For 10 crystals that contain indium, the question is which one reaches an effective electron mass of 0.259 mₑ within 0.010 mₑ. One candidate after another is calculated with PBEsol, using VASP.

Earlier calculations give the minimum direct gap of each candidate, as listed below.

| candidate | structure | minimum direct gap (eV) |
|---|---|---|
| In2BN3 | Cmc2_1 | 1.229 |
| NbInGe2O6 | P4/mmm | 1.615 |
| Sc2AlInO6 | P-6m2 | 2.715 |
| YAlInN3 | P2_1 | 2.179 |
| AlInO3 | P6_3/mmc | 2.595 |
| AlGa2In3P6 | C222 | 1.156 |
| CsRbInAgF6 | F-43m | 1.697 |
| Sc2AlIn3N6 | P2/m | 1.204 |
| Ga2InBiO6 | P-3m1 | 1.679 |
| Ga2InBiO6 | R3 | 2.526 |

Guided by earlier results for crystals that contain indium, in which a larger minimum direct gap mostly came with a larger effective electron mass, the search picks its candidates accordingly.

The search starts with YAlInN3, whose effective electron mass is found to be 0.367 mₑ. Too high a result leads to CsRbInAgF6, a candidate with a smaller minimum direct gap (1.697 eV). The calculation gives 0.432 mₑ. The rule of thumb fails for CsRbInAgF6, whose result moved away from the target, indicating that the minimum direct gap does not account for everything. More candidates follow. Because the last result is too high, AlGa2In3P6 is chosen next for its smaller minimum direct gap, 1.156 eV. It yields 0.107 mₑ. A linear estimate puts the target at a minimum direct gap of about 1.409 eV. Of the remaining crystals, In2BN3 is nearest, at 1.229 eV, and it yields 0.169 mₑ. Since the result falls short of the target, the next candidate is NbInGe2O6, with a larger minimum direct gap of 1.615 eV. Its result is 0.261 mₑ. This crystal is therefore the one sought, and the search ends.